## VO2 (rutile): finding the strain along [001] under uniaxial stress that gives the wanted transverse strain

Our target is a transverse strain of -0.26 % for VO2 (rutile), within 0.06 %. We vary the strain along [001] under uniaxial stress and calculate each setting with PBEsol in VASP 6.6.1. We restrict the search to -2, -1, +1 and +2 %, since the setup allows runs at these settings only.

Our first run uses +2 % and returns -0.58 %. The result so far is too low. Since a crystal that is stretched in one direction usually shrinks across it, the search moves to +1 %, which gives -0.28 %. The result matches -0.26 % within the tolerance, and the search stops after two runs.